The aim was a band gap of 1.977 eV for Ga2O3 (C2/m), to within 0.006 eV, by adjusting the strain along [010] under uniaxial stress. The calculations used PBE in Quantum ESPRESSO. Please keep in mind that only 0, +1, +2 and +3 % can be computed. Intermediate settings are not accessible.

At 0 %, the calculation gives 2.006 eV.

An extreme setting was used first, and the value it produced is too high. The remaining options are all on one side, so the next run is at +1 %, with the result 1.975 eV.

The result is within the tolerance, which ends the search after two runs.